We now ask which of 12 crystals of two elements has a degree of spin polarisation near the Fermi level of 37.37 %, within 1.00 %. The degree of spin polarisation near the Fermi level is calculated with PBEsol in SIESTA, one candidate at a time.

For reference, we list the volume per atom of each candidate. These values come from earlier calculations.

```
candidate,structure,volume per atom (Å³)
MnZn3,Cmmm,12.95
MnZn,CsCl type,12.58
CoO,P4_2/mmc,9.27
Co2Cu,C2/m,10.72
CoNi3,P6_3/mmc,10.47
CoCu2,I4/mmm,11.05
FeNi3,Pmmn,10.61
FeTe,NiAs type,18.39
FeNi3,R-3m,10.60
MnAg3,Cmmm,16.19
TiCu,NiAs type,15.60
MnZn3,Cu3Au type,13.00
```

The choice is guided by what earlier results show for crystals of two elements. Within this group, a larger volume per atom mostly comes with a lower degree of spin polarisation near the Fermi level.

We begin with MnAg3, which gives 40.52 %.

Since the value is too high, the next candidate should have a larger volume per atom. We take FeTe, with 18.39 Å³, which gives 37.27 %.

With this, the target of 37.37 % is met, and the search among the crystals ends.